The density of GeC (P6_3/mmc) as a function of strain along [0001] under uniaxial stress

In this example, runs with rev-vdW-DF2 in Quantum ESPRESSO are made at different settings of strain along [0001] under uniaxial stress until the density of GeC (P6_3/mmc) lies within 0.008 g/cm³ of 4.376 g/cm³. The admissible settings are -3.6, -2.4, -1.2 and 0 %, and no values between them are computed.

At −3.6 %, the starting point, the result is 4.536 g/cm³. So far the value is too high. It is known that stretching a crystal usually lowers its density. The search therefore moves to −2.4 %, with the result 4.481 g/cm³. A straight line through the last two runs reaches the target at about −0.1 %. The nearest available setting is 0 %, which gives 4.374 g/cm³. The target is reached within the tolerance after three runs, and the search ends here.